For 12 crystals that contain silicon, the task is to find one whose Sommerfeld coefficient equals 0.94 mJ/(K²·mol of atoms) within 0.20 mJ/(K²·mol of atoms), by calculating the Sommerfeld coefficient of single candidates in w2dynamics with PBEsol+DMFT. Prior to these calculations, the structures had been relaxed using PBEsol. The DMFT results are for the paramagnetic state at 600 K. The quasiparticle mass enhancement of each candidate is known from earlier calculations and is listed below.

| candidate | structure | mass enhancement |
|---|---|---|
| VSi2 | Fddd | 1.20 |
| CdCo6Hg2Si3 | Cmmm | 1.49 |
| FeSiGe | I4/mmm | 1.43 |
| FeSi2 | P4/mmm | 1.32 |
| HfPdSi | Pnma | 1.01 |
| Pd2Si | antifluorite | 1.02 |
| Ni2Si | antifluorite | 1.24 |
| MgCo2Si | Heusler | 1.41 |
| LiCo2Si | Heusler | 1.37 |
| MnSi | P2_13 | 1.78 |
| NbSi2 | Fddd | 1.06 |
| Fe6Si2B | P-62m | 3.14 |

In earlier results for crystals that contain silicon, the quasiparticle mass enhancement and the Sommerfeld coefficient mostly rise together: a larger quasiparticle mass enhancement goes with a larger Sommerfeld coefficient. This trend is used in selecting the next candidate. The search begins with VSi2, giving 1.49 mJ/(K²·mol of atoms). Since the value was above the target, NbSi2 was tried next, with a smaller quasiparticle mass enhancement of 1.06. The result was 0.87 mJ/(K²·mol of atoms). This is within the tolerance of the target, so this crystal is the one sought, and the search was ended after two runs.